### Locating the biaxial strain in the (001) plane at which Zr3HfO8 (P-4m2) attains a prescribed minimum direct gap

For Zr3HfO8 (P-4m2), the aim is to find the biaxial strain in the (001) plane at which the minimum direct gap comes to 4.193 eV within 0.010 eV. Calculations with PBE, carried out in GPAW, settle the matter. Only the settings -0.8, 0, +0.8 and +1.6 % are open to calculation, which means that the value in question has to be located within this fixed set.

The first run, at 0 %, gives 4.139 eV. The value so far lies below the target, but one run alone does not reveal the direction in which to move, so a second is made at -0.8 %, giving 4.198 eV. That is close enough to 4.193 eV, so no further run is needed.